Which thickness of a film with (110) faces brings the ionisation energy of Ta2O5 (Cmmm) to 6.47 eV, within 0.02 eV? PBE calculations in VASP are made at several settings to find out. Runs are available only at 3.7, 7.4, 11.1 and 14.9 Å.

A first calculation at 7.4 Å yields 6.68 eV. Too high, but the direction is not yet known, so the next run is at 3.7 Å. It gives 6.80 eV. That step led away from the target, so the search turns to 11.1 Å and obtains 6.51 eV. The last step went the right way but not far enough, so the next run is at 14.9 Å. It gives 6.46 eV. This meets the target of 6.47 eV within the tolerance, and the search stops after four runs.